The task is to find the biaxial strain in the (0001) plane that brings the mean nearest-neighbour distance of HgTe (P3_221) to 2.731 Å, within 0.001 Å. Each run uses PBE in the unnamed code. Runs are possible at -0.5, 0, +0.5 and +1 % only.

A first run at 0 % returns 2.737 Å. The value is too high, and a single run gives no direction, so the next run uses -0.5 %. It yields 2.740 Å. A linear estimate from the last two runs puts the target near +1.00 %. The run at +1 %, the closest setting available, gives 2.731 Å. The value falls within the tolerance of the target, which ends the search.

For reference, the table lists each run in the order in which it was performed.

| strain (%) | mean nearest-neighbour distance (Å) |
|---|---|
| 0 | 2.737 |
| -0.5 | 2.740 |
| 1 | 2.731 |